The question was at which pressure the minimum direct gap of YSc2InO6 (R32) reached 2.28 eV, within 0.01 eV. It was answered with PBEsol calculations in GPAW. Runs were available for 0, 4, 8 and 16 GPa, and only for these.

The search began at 0 GPa, which gave 2.23 eV. Next came 4 GPa, which gave 2.26 eV. It was chosen because the first run, made at an extreme setting, had given a value that was too low, leaving settings on one side only. Taking a straight line through the previous two runs, the target lay at about 6.7 GPa. 8 GPa was the nearest setting available and gave 2.28 eV. The result lay within the tolerance of the target, so no further runs were made.